## A prescribed volume per atom for BaSrCl2F2 (Imma) and the strain along [001] under uniaxial stress required to reach it

The strain along [001] under uniaxial stress at which the volume per atom of BaSrCl2F2 (Imma) attains 22.38 Å³, to within 0.01 Å³, is to be determined. For this purpose, calculations are carried out with PBE using GPAW. The settings open to calculation are restricted to -0.75, 0, +0.75 and +1.5 %.

A value of 22.44 Å³ results from the first run, at 0 %. The value obtained so far is too high. Since stretching a crystal usually gives it more volume, the next run is made at -0.75 %, which gives 22.38 Å³. This is within the tolerance, and the search ends.